One of 10 crystals of space group Cmcm that contain tin is wanted with a transverse speed of sound of 2.716 km/s, within 0.070 km/s. Candidates are calculated one at a time with MACE-MPA-0, using MACE.

The table below gathers the volume per atom of each candidate, taken from earlier calculations.

```
candidate  volume per atom (Å³)
CdSn2O5                   14.63
Na2SnO3                   15.39
ZrSn2                     23.08
BaZr2SnO6                 15.36
Al2SnO5                   11.28
WSiSn                     16.31
NiCu2Sn                   13.85
LaSn4                     28.08
SnSbClO2                  18.49
Li4SnO4                   11.02
```

In earlier calculations on crystals of space group Cmcm that contain tin, a larger volume per atom has mostly been accompanied by a lower transverse speed of sound, which gives the search a sensible direction.

For BaZr2SnO6, the first crystal tried, the result is 3.547 km/s. The value lies above the target. A larger volume per atom is needed, and ZrSn2, with 23.08 Å³, gives 2.683 km/s. This result is close enough to the target of 2.716 km/s, which makes this crystal the one sought.